### Searching crystals that contain scandium for a target minimum direct gap

Which of 9 crystals that contain scandium has a minimum direct gap of 3.258 eV, within 0.060 eV? We calculate the minimum direct gap for one candidate at a time, using GLLB-SC in GPAW 26.7.0. The relaxation of the structures was done beforehand, with PBE. For each candidate, the mean atomic mass is known in advance. The values are listed here.

```
candidate   structure  mean atomic mass (u)
CuScO2       P6_3/mmc                 35.12
ScAgS2            R3m                 54.24
ScInN2           P3m1                 46.95
CsRbSc2Se4       C2/m                 78.02
YScGaN3          P3m1                 40.93
Ca3Sc2N4         C2/c                 29.57
ScAlN2           R-3m                 24.99
SrSc2SnO6         R32                 39.22
ScAl4BN6         P3m1                 20.64
```

Earlier results for crystals that contain scandium show a trend. Those with a higher mean atomic mass mostly have a smaller minimum direct gap. I used this to choose the next candidate.

1. First we calculate SrSc2SnO6. It gives 3.324 eV.
2. The result is above the target. The next candidate should have a higher mean atomic mass. We choose YScGaN3, at 40.93 u. It gives 3.285 eV.

This result is within the tolerance, so the search is over. This is the crystal we wanted.